Search over biaxial strain in the (110) plane for a target in-plane stress in Al4CuRu (P4/mmm)

This entry records the search for the biaxial strain in the (110) plane at which the in-plane stress of Al4CuRu (P4/mmm) reaches -3.160 GPa, within 0.300 GPa. Each run is a PBE calculation performed in SIESTA 5.4.2. Calculations are available only at the following settings: -1.5, -0.75, +0.75 and +1.5 %.

The first run, at +0.75 %, gives 1.430 GPa. So far the result is too high. It is known that more stretching needs more tensile stress. The search therefore moves to -1.5 %, which yields -3.003 GPa. This lies within the tolerance around the target of -3.160 GPa, and the search ends after two runs.